Screening crystals that contain iron by transverse speed of sound

Among 14 crystals that contain iron, the aim was a transverse speed of sound of 3.035 km/s to within 0.070 km/s. Each candidate was calculated in turn with MACE-MPA-0 in MACE.

The known mean atomic mass of all candidates is given below.

| candidate | structure | mean atomic mass (u) |
|---|---|---|
| Fe3Ni4Pt | I4/mmm | 75 |
| GaFe3O6 | R3 | 33 |
| Fe8Co7Ni | P4/mmm | 57 |
| FeCoPt | C2/m | 103 |
| TiFeO3 | R32 | 30 |
| FeCoNi | I4mm | 58 |
| FeCu3Sb2 | P4mm | 82 |
| FeAu3 | C2/m | 162 |
| Mn5Fe3Co4 | Pmmm | 56 |
| Ga2Fe | P4/mmm | 65 |
| CrFeNiPt | Pmm2 | 90 |
| InFe2Co4Si | R-3m | 61 |
| FeCo7Ni8 | Fmmm | 59 |
| MnFeNi6 | P4/mmm | 58 |

Among crystals that contain iron, earlier results had shown that the transverse speed of sound was mostly lower where the mean atomic mass was higher. We used this to pick candidates.

For the first candidate, FeCoPt, the transverse speed of sound came out as 2.403 km/s.

The value fell short of the target, so we moved to a lower mean atomic mass and took Fe3Ni4Pt (75 u), which gave 3.055 km/s.

This was the crystal the search had been looking for, found after two runs.